We determine the strain along [110] under uniaxial stress at which GePbC2 (P-4m2) attains a volume per atom of 14.85 Å³ to within 0.01 Å³, using PBEsol in Quantum ESPRESSO 7.5. Only the settings -2, -1, 0, +1 and +2 % are admissible for the calculations.

The search begins at 0 %, with a result of 14.79 Å³. +2 % is chosen next because the value is too low and stretching a crystal usually gives it more volume. This run gives 14.92 Å³.

A linear estimate from the last two points places the target near +0.9 %. We run the closest setting, +1 %, and obtain 14.85 Å³. No further adjustment is required, as this result meets the tolerance.

Below, the runs appear in the order in which they were made.

```
strain (%)	volume per atom (Å³)
0	14.79
2	14.92
1	14.85
```